Which of 8 crystals of space group I4/mmm that contain platinum has a density of 15.1 g/cm³, within 0.4 g/cm³? Candidates are calculated one at a time with r2SCAN in the unnamed plane-wave code.

Below, each candidate with its mean atomic mass, which is known beforehand.

| candidate | mean atomic mass (u) |
|---|---|
| Al7Pt | 47.99 |
| Pd3Pt | 128.59 |
| Cu3Pt | 96.43 |
| CaPt2P2 | 98.44 |
| MgPd2Pt5 | 151.57 |
| Cu2Pt2Te3S | 116.51 |
| Ni3PtSi4Ge4 | 64.50 |
| PdPt3 | 172.91 |

Within crystals of space group I4/mmm that contain platinum, earlier results mostly pair a higher mean atomic mass with a higher density. The selection follows this.

1. First candidate: Ni3PtSi4Ge4, with a density of 7.2 g/cm³.
2. Below target, so the next pick is Pd3Pt, whose mean atomic mass, 128.59 u, is higher. Result: 14.3 g/cm³.
3. Since this falls short, a candidate with a higher mean atomic mass is chosen: MgPd2Pt5 (151.57 u), which returns 16.7 g/cm³.

All three runs are done, and the search stops without a crystal that meets the target of 15.1 g/cm³. By the rule we followed and the values in hand, the mean atomic mass should lie between 128.59 u and 151.57 u. Among the candidates not yet tried, none lies there. Best so far: Pd3Pt, with 14.3 g/cm³.